### Screening crystals of four elements by mean nearest-neighbour distance

We search 16 crystals of four elements for a mean nearest-neighbour distance of 1.5953 Å. The tolerance is 0.0300 Å. Candidates are calculated one at a time with LDA in SIESTA.

Each candidate's mean atomic mass is known in advance, as follows:

```json
[
  {"candidate": "BaSc2B2O7", "structure": "R32", "mean atomic mass (u)": 30.07},
  {"candidate": "Sb2PBrO", "structure": "P4/nmm", "mean atomic mass (u)": 74.08},
  {"candidate": "YSc2GaN4", "structure": "C2/m", "mean atomic mass (u)": 38.07},
  {"candidate": "Ge2SbPTe5", "structure": "P3m1", "mean atomic mass (u)": 104.00},
  {"candidate": "MgZn3Se2S2", "structure": "Amm2", "mean atomic mass (u)": 55.31},
  {"candidate": "HfPtSnSe6", "structure": "P3m1", "mean atomic mass (u)": 107.35},
  {"candidate": "Ba3CaZr4O12", "structure": "P-42m", "mean atomic mass (u)": 50.45},
  {"candidate": "AlGaIn3Sb5", "structure": "R3m", "mean atomic mass (u)": 105.00},
  {"candidate": "Ta2Nb2MoC5", "structure": "R-3m", "mean atomic mass (u)": 70.37},
  {"candidate": "TiTaNbSi6", "structure": "P2", "mean atomic mass (u)": 54.47},
  {"candidate": "Zr2Hf2C3N", "structure": "R3m", "mean atomic mass (u)": 73.68},
  {"candidate": "ZnAlPS", "structure": "R3m", "mean atomic mass (u)": 38.85},
  {"candidate": "MgGe2SnO4", "structure": "I4mm", "mean atomic mass (u)": 44.03},
  {"candidate": "TiReSeS3", "structure": "P3m1", "mean atomic mass (u)": 68.20},
  {"candidate": "GeSnTeSe", "structure": "R3m", "mean atomic mass (u)": 99.48},
  {"candidate": "ZrHfSe2S2", "structure": "P3m1", "mean atomic mass (u)": 81.96}
]
```

Earlier results on crystals of four elements help here. Where the mean atomic mass is higher, the mean nearest-neighbour distance is mostly larger. The next candidate is chosen on this basis.

We start with YSc2GaN4. The result is 2.2018 Å.

Too high. The next choice is BaSc2B2O7, whose mean atomic mass is lower, at 30.07 u. Its result is 1.6070 Å.

The target was 1.5953 Å. This crystal meets it, so the search stops here.